Screening crystals that contain bismuth by maximum zone-centre phonon frequency without LO shift

Target: a maximum zone-centre phonon frequency without LO shift of 567.86 cm⁻¹, within 20.00 cm⁻¹. Candidates: 14 crystals that contain bismuth. I calculate them one by one with MACE-MPA-0, in MACE 0.3.16. The mean atomic mass of each candidate is already known:

| candidate | structure | mean atomic mass (u) |
|---|---|---|
| CsBiO2 | R-3m | 93.5 |
| TaPb2BiO6 | Pmm2 | 90.0 |
| Cu2SnBi | P-6m2 | 113.7 |
| GaInBi2Se6 | P-6m2 | 107.6 |
| Bi4P3Cl3 | Cm | 103.5 |
| BaSrBi4O12 | P2/m | 69.6 |
| Ba2ScBiO6 | P4/mmm | 62.5 |
| ScAlBi2O6 | C2/m | 58.6 |
| LiZrTiBiO6 | Cm | 45.1 |
| Na2Bi2SeO3 | Imm2 | 73.9 |
| Sr2NbBiO6 | Pmm2 | 57.3 |
| Ba2TaBiO6 | Amm2 | 76.1 |
| ZrWBi2O8 | C2 | 68.4 |
| ScFeBi2O6 | R-3 | 61.5 |

For crystals that contain bismuth, I know from earlier results that the maximum zone-centre phonon frequency without LO shift is mostly lower when the mean atomic mass is higher. I pick candidates accordingly.

I begin with LiZrTiBiO6 and get a maximum zone-centre phonon frequency without LO shift of 823.62 cm⁻¹. Too high. Moving to a higher mean atomic mass, the next choice is BaSrBi4O12 (69.6 u), which yields 580.01 cm⁻¹. This is the crystal I was looking for.